**Screening crystals that contain nitrogen by mean nearest-neighbour distance**

The aim is to find which of 12 crystals that contain nitrogen has a mean nearest-neighbour distance of 2.26 Å to within 0.01 Å. Candidates are taken one at a time and calculated with PBEsol in Quantum ESPRESSO.

For every candidate we already know the mean atomic mass, as listed below.

| candidate | structure | mean atomic mass (u) |
|---|---|---|
| TaNb2N3 | Cmmm | 68 |
| CrMoN2 | P3m1 | 44 |
| ZnSiN2 | R-3m | 30 |
| Y3InN4 | Pm-3m | 55 |
| Ti3N2O3 | Cmc2_1 | 27 |
| HfSi4GeN8 | F-43m | 34 |
| HfTiNbN3 | I4mm | 60 |
| Sc2Al2InN5 | Imm2 | 33 |
| ZrTi6N7 | C2/m | 34 |
| ScBiN2 | C2/m | 70 |
| Fe2GeN4 | spinel | 34 |
| TiNb4CN4 | P3m1 | 49 |

In crystals that contain nitrogen, as earlier results show, the mean nearest-neighbour distance is mostly larger when the mean atomic mass is higher. This served as our guide in the search.

We start with CrMoN2, which gives 2.06 Å. Too low, so we move to a higher mean atomic mass. The candidate HfTiNbN3 has 60 u and gives 2.12 Å. The last result falls short, so we go to ScBiN2, where the mean atomic mass is higher (70 u). The calculation gives 2.26 Å. This is within the tolerance of the target value, so this crystal is the one we wanted and no further candidates need to be checked.